Finding the pressure that gives BaSrFeBiSe6 (F-43m) the wanted mean nearest-neighbour distance

Using MACE-MPA-0 in MACE 0.3.16, I search for the pressure at which the mean nearest-neighbour distance of BaSrFeBiSe6 (F-43m) equals 2.718 Å, within 0.002 Å. I can only run the calculation at the following settings: 0, 0.5, 1 and 1.5 GPa.

I begin at 1.5 GPa, which gives 2.703 Å. My result is too low at this point. Since pressure usually brings the atoms closer together, the next setting should be 1 GPa. It gives 2.712 Å. Fitting a straight line through the two latest runs, I estimate 0.67 GPa. At 0.5 GPa, the closest setting available, the value is 2.722 Å. Between the neighbouring settings 0.5 GPa and 1 GPa the result passes 2.718 Å, but neither of them comes within the tolerance. Of the two, 0.5 GPa is closer, giving 2.722 Å. If I draw a straight line between them, it meets the target at roughly 0.70 GPa.

I collect every run described above in the following table, in the order in which they were made.

| pressure (GPa) | mean nearest-neighbour distance (Å) |
|---|---|
| 1.5 | 2.703 |
| 1 | 2.712 |
| 0.5 | 2.722 |